The goal is to find, among 12 crystals that contain palladium, a crystal whose Fermi velocity is 1.7 ×10⁵ m/s to within 0.2 ×10⁵ m/s. The Fermi velocity was computed with PBEsol in SIESTA, candidate by candidate. For each candidate, the mean nearest-neighbour distance is already available from earlier calculations:

```
candidate,mean nearest-neighbour distance (Å)
TiZn2Pd (Heusler),2.62
NiPd (P4/mmm),2.59
NiPd (C2/m),2.51
PdO (zinc blende),2.08
ZrAlPd2 (Heusler),2.77
LiPd (WC type),2.61
Co2PdPt (C2/m),2.61
Li2InPd (F-43m),2.75
CuPd3 (Pmmm),2.65
MnGaPd2 (Heusler),2.65
CoPdSe2 (R-3m),2.35
MgPdO2 (R-3m),2.15
```

Among crystals that contain palladium, the earlier data show mean nearest-neighbour distance and Fermi velocity mostly rising together: a larger mean nearest-neighbour distance usually means a higher Fermi velocity. The choice of candidates follows that.

NiPd (P4/mmm) comes first, at 2.7 ×10⁵ m/s. That's above the target. Next is NiPd (C2/m), whose mean nearest-neighbour distance is smaller at 2.51 Å, and it gives 2.3 ×10⁵ m/s. Going by a straight line through the last two results, the target sits at roughly 2.39 Å in mean nearest-neighbour distance. Next is CoPdSe2 (2.35 Å), the closest match left, at 2.4 ×10⁵ m/s. CoPdSe2 went in the opposite direction to what the mean nearest-neighbour distance suggested, so the mean nearest-neighbour distance is only a rough guide. Since the result is above the target, I picked a crystal with a smaller mean nearest-neighbour distance, MgPdO2 with 2.15 Å, and got 1.6 ×10⁵ m/s. It's within the tolerance, so this is the one. Total: four runs.